I search 9 crystals of space group R3m for a band gap of 2.963 eV ± 0.050 eV, calculating one candidate after another with PBE0 in the unnamed plane-wave code. I used structures that had already been relaxed with PBE. The mean atomic mass is already known for each candidate, as listed below.

```
candidate    mean atomic mass (u)
Zn2Cd2Te3Se                102.17
ZnInTlO4                    64.08
Al2Ga3P5                    41.80
AlInCdO4                    45.46
SiC                         20.05
Ga4As3P                     66.83
ZnGaTlO4                    57.64
ScZnTlO4                    54.10
ZnAlTlO4                    51.53
```

Earlier results for crystals of space group R3m show that those with a higher mean atomic mass mostly have a smaller band gap. I use this to guide the choice.

1. First, Zn2Cd2Te3Se: 1.907 eV.
2. Below the target, so the next candidate should have a lower mean atomic mass. ZnInTlO4, at 64.08 u, gives 1.836 eV.
3. Against the rule of thumb, ZnInTlO4 moved the value away from the target. The mean atomic mass does not decide everything. Since the value falls short, I move to a lower mean atomic mass and choose SiC (20.05 u). The result is 3.607 eV.
4. A linear estimate places the target at about 36.06 u in mean atomic mass. Among the remaining crystals, Al2Ga3P5 (41.80 u) is nearest. Its result is 2.964 eV.

It matches the target of 2.963 eV, and I stop after four runs.